# Finding the biaxial strain in the (001) plane that gives Ti8CN7 (Cmmm) its wanted density

At which biaxial strain in the (001) plane does the density of Ti8CN7 (Cmmm) reach 5.450 g/cm³, within 0.009 g/cm³? Calculations with GFN1-xTB in tblite answer this. The available runs use 0, +1, +2 and +3 %, and nothing lies in between.

We start at +2 % and obtain 5.391 g/cm³. So far the value is too low. We know that stretching a crystal usually lowers its density. This points to 0 % as the next setting, and it yields 5.513 g/cm³. A linear estimate gives about +1.0 %. Since +1 % is the nearest available setting, we run it and get 5.453 g/cm³. This meets the target of 5.450 g/cm³ within the tolerance, after three runs in total.